The task was to find the pressure that brought the volume per atom of AlB3N4 (Pmm2) to 9.234 Å³, within 0.040 Å³. Calculations were done with PET-OMAD-S+D3(BJ) in UPET. Runs were possible only at 0, 1.5, 3 and 4.5 GPa.

The search began at 0 GPa, with a result of 9.585 Å³.
The result so far was too high. It is known that pressure lowers the volume per atom, so 1.5 GPa was chosen next and gave 9.220 Å³.
That result lay close enough to the target of 9.234 Å³, so no further runs were made.
An interpolation between the runs placed exactly 9.234 Å³ at about 1.44 GPa.